Which of 13 germanium-doped crystals that contain selenium has a substitution energy of 0.882 eV, within a tolerance of 0.100 eV? To answer this, the substitution energy of individual candidates is calculated in turn with PET-OMat-S+D3(BJ) in UPET 0.3.1. Earlier calculations provide the distance to the site's neighbours for every candidate. These values are collected below.

```
candidate	crystal structure	defect	mean distance to neighbours (Å)
InBi3Se6	Cm	Ge-doped, cell of 30 atoms	2.88
Ga2SeS	P3m1	Ge-doped, cell of 32 atoms	2.40
AlGaIn2Se3S	P3m1	Ge-doped, cell of 32 atoms	2.61
Ga4Te2SeS	P3m1	Ge-doped, cell of 32 atoms	2.50
WSe2	P6_3/mmc	Ge-doped, cell of 54 atoms	2.58
MgSe	zinc blende	Ge-doped, cell of 54 atoms	2.71
Al4Se3S	P3m1	Ge-doped, cell of 32 atoms	2.49
Ga2In2Se3S	P3m1	Ge-doped, cell of 32 atoms	2.51
InSe	R3m	Ge-doped, cell of 28 atoms	2.54
Ga3InTe2Se2	P3m1	Ge-doped, cell of 32 atoms	2.55
BiSbTe2Se	Cm	Ge-doped, cell of 30 atoms	2.97
Ga8Se7S	Cm	Ge-doped, cell of 32 atoms	2.44
Sb2Te2Se	R-3m	Ge-doped, cell of 35 atoms	2.98
```

As earlier results for germanium-doped crystals that contain selenium show, those with a larger distance to the site's neighbours mostly have a lower substitution energy, and this relationship informs the order in which candidates are examined.

1. The first candidate is Ge-doped BiSbTe2Se, with a substitution energy of 0.290 eV.
2. Since the result falls short of the target, the next candidate is chosen with a smaller distance to the site's neighbours. This is Ge-doped InBi3Se6, with a distance to the site's neighbours of 2.88 Å, and its calculation yields 0.492 eV.
3. A straight line through the last two results places the target at a distance to the site's neighbours of about 2.71 Å. Of the remaining candidates, Ge-doped MgSe comes nearest, with 2.71 Å, and it gives 2.772 eV.

After three runs, the search ends without a match. The results so far, read together with the rule that guided the search, place the wanted crystal at a distance to the site's neighbours between 2.71 Å and 2.88 Å. However, none of the remaining candidates falls within this interval. The closest result was that of Ge-doped InBi3Se6, at 0.492 eV, against a target of 0.882 eV.